The search covers 12 crystals that contain phosphorus. The goal is a density of 3.10 g/cm³, within 0.10 g/cm³. Each candidate is calculated in turn with PBEsol+D3(BJ) in VASP 6.6.1. The candidates and their known mean atomic mass are as follows:

```
candidate     structure  mean atomic mass (u)
Ga3SbP2            P3m1                    65
Al4As3P           P-43m                    45
BP          zinc blende                    21
MgGeP2            I-42d                    40
In2AsP             P3m1                    84
CdP2             Pna2_1                    58
LiBeP            P4/nmm                    16
AlP         zinc blende                    29
InP         zinc blende                    73
Al4AsP3           P-43m                    34
In3AuP2Te2        P-4m2                   107
AlBP2             P-4m2                    25
```

Among crystals that contain phosphorus, those with a higher mean atomic mass mostly have a higher density. Earlier results show this. The search uses it.

In3AuP2Te2 goes first and gives 6.37 g/cm³.

That is too high. The next candidate has a lower mean atomic mass. It is MgGeP2, at 40 u, and it gives 3.07 g/cm³.

This is the crystal sought. The search took two runs.